Which of 13 crystals of space group R3m has a mean nearest-neighbour distance of 2.1758 Å, to within 0.0300 Å? We calculate the mean nearest-neighbour distance for one candidate at a time, using r2SCAN in VASP.

The table below lists the mean atomic mass of each candidate, which is already known.

| candidate | mean atomic mass (u) |
|---|---|
| SbAs | 98.34 |
| CoBiO3 | 63.18 |
| Sr3VPO8 | 36.37 |
| Cd5Hg3Se4S4 | 100.50 |
| TaNb3VN5 | 58.06 |
| K2HN | 23.30 |
| Ti4TaC2N3 | 43.85 |
| Hf2Si3Ge3C2 | 68.31 |
| Hg7Se3S4 | 126.38 |
| Mg2SeS | 39.91 |
| Zn3Cd2Te4Se | 101.03 |
| LiAlSe2 | 47.97 |
| Hg2TeS | 140.21 |

For crystals of space group R3m, earlier results suggest that the mean nearest-neighbour distance is mostly larger where the mean atomic mass is higher. This is our guide in choosing the next candidate. We start with SbAs, whose mean nearest-neighbour distance comes out as 2.7289 Å. Since the value is too high, we look for a lower mean atomic mass. Sr3VPO8 has 36.37 u, and its result is 1.8234 Å. The last two results define a straight line that reaches the target at a mean atomic mass of about 60.49 u. TaNb3VN5, with 58.06 u, is the closest of the remaining crystals, and it gives 2.1562 Å. This lies within the tolerance, so we have found our crystal after three runs.